## Density of NbNi3 (Pmmn) as a function of biaxial strain in the (010) plane

The aim is to find the biaxial strain in the (010) plane for which NbNi3 (Pmmn) has a density of 9.40 g/cm³, to within 0.02 g/cm³. Calculations with PET-MAD-S 1.6, carried out in UPET 0.3.1, serve this purpose. The set of permitted settings comprises -1.2, 0, +1.2 and +2.4 % and nothing beyond these.

The search begins at 0 %, where the result is 9.26 g/cm³. It is known that stretching a crystal usually lowers its density. As the value at this stage is too low, the search proceeds to -1.2 %, which gives 9.39 g/cm³. This value lies within the tolerance, and the search concludes.